Target: a minimum direct gap of 1.18 eV, within 0.05 eV. Candidates: 8 single layers. Each is calculated in turn with MS2 in GPAW. The table below gives the mean nearest-neighbour distance of every candidate. These values come from earlier calculations.

```
candidate   mean nearest-neighbour distance (Å)
GeSn2Se3S3                               2.5112
BiSbSe3                                  2.8471
GaIn3S4                                  2.4516
WMoTe4                                   2.7004
SnO                                      2.2169
PtS2                                     2.3856
HfS2                                     2.5408
ScAsTeSe2                                2.7308
```

For single layers, earlier results indicate that the minimum direct gap is mostly smaller where the mean nearest-neighbour distance is larger. The search uses this to decide which candidate to try. First candidate: HfS2, with 2.32 eV. That is too high. So the next candidate has a larger mean nearest-neighbour distance: ScAsTeSe2, with 2.7308 Å. It gives 0.29 eV. By a straight line through the two latest results, the target lies near a mean nearest-neighbour distance of 2.6475 Å. WMoTe4 is closest among the rest, at 2.7004 Å, and gives 1.20 eV. That matches 1.18 eV. Search done after three runs.